At which biaxial strain in the (001) plane does the minimum direct gap of AlInCu2O4 (C2/m) equal 2.57 eV, within 0.01 eV? Calculations with HSE06 in the unnamed plane-wave code settle it. All structures had first been relaxed with PBEsol. Settings are fixed in advance. They are -1, -0.5, 0, +0.5 and +1 %, and runs are possible at these only.

At −0.5 %, the first calculation gives 2.68 eV. That is too high. The direction is not yet known. A second run goes at 0 %. It gives 2.64 eV. The last two runs suggest, on a straight line, a setting of about +0.88 %. The nearest available one is +1 %. At +1 %, the value is 2.56 eV. This lies within the tolerance. The search took three runs.

This table repeats each run described above. The rows keep the original order.

```
strain (%)  minimum direct gap (eV)
−0.5                           2.68
0                              2.64
1                              2.56
```